We determine the strain along [010] under uniaxial stress at which the mean nearest-neighbour distance of Sr4PdPb (Pmn2_1) reaches 3.2196 Å, within 0.0010 Å, using PBE calculations in the unnamed plane-wave code. Calculations are available only at -3.6, -2.4, -1.2 and 0 %.

The calculation at 0 %, the starting point, gives 3.2497 Å. The value so far is too high. Since stretching a crystal usually moves its atoms apart, the next run used −1.2 %, which gave 3.2401 Å. Drawing a straight line through the last two results gives about −3.8 % for the target. At −3.6 %, the nearest setting available, the result is 3.2202 Å. The search ends at −3.6 %, where the result, 3.2202 Å, agrees with 3.2196 Å within the tolerance.

All runs are collected in the table below, in the order of execution.

```
strain (%),mean nearest-neighbour distance (Å)
0,3.2497
-1.2,3.2401
-3.6,3.2202
```